For Rb2HgF4 (I4/mmm), we search for the pressure that gives a lattice parameter c of 13.6321 Å, within 0.0070 Å, using PBEsol as implemented in GPAW 26.7.0. We compute this quantity only at 0, 0.5, 1, 1.5 and 2 GPa.

We start at 1.5 GPa and obtain 13.5219 Å.

The value so far is too low. Since pressure usually shortens the lattice parameters, the next run uses 0.5 GPa, which gives 13.5957 Å.

From a linear estimate, the target lies at about 0.01 GPa. The nearest setting we can use is 0 GPa, and it yields 13.6350 Å.

With this value inside the tolerance around the target of 13.6321 Å, the search concludes.